Among 12 crystals of space group I4_1md, a crystal with a band gap of 1.992 eV, within 0.100 eV, is sought. Candidates are calculated one after the other with PBE in GPAW 26.7.0. Values of formation energy from earlier calculations are given below for each candidate.

| candidate | formation energy (eV/atom) |
|---|---|
| TiSiO4 | -2.69 |
| NbNO | -1.71 |
| YNbO4 | -3.09 |
| TaAs | -0.54 |
| HfSnO4 | -2.51 |
| LaFeSi | -0.37 |
| YTaO4 | -3.17 |
| HfNbO4 | -2.93 |
| SiPbO4 | -1.49 |
| LaAlGe | -0.71 |
| NbAs | -0.69 |
| VCrO4 | -2.11 |

The selection is guided by a trend seen in earlier results for crystals of space group I4_1md: where the formation energy is higher, the band gap is mostly smaller.

A first calculation was made for LaAlGe, giving 0.000 eV.

To bring the result up, a candidate with a lower formation energy is needed. The next calculation is for HfSnO4, with a formation energy of -2.51 eV/atom, and gives 2.116 eV.

Since the result was too high, VCrO4 was chosen next for its higher formation energy of -2.11 eV/atom. A value of 0.000 eV was obtained.

At this stage the search is considered complete, with no crystal found. The results so far, read together with the search rule, point to a formation energy between -2.51 eV/atom and -2.11 eV/atom. No untried candidate is located in that range. Of all the results, the one for HfSnO4 came closest, at 2.116 eV. The total effort amounted to three runs.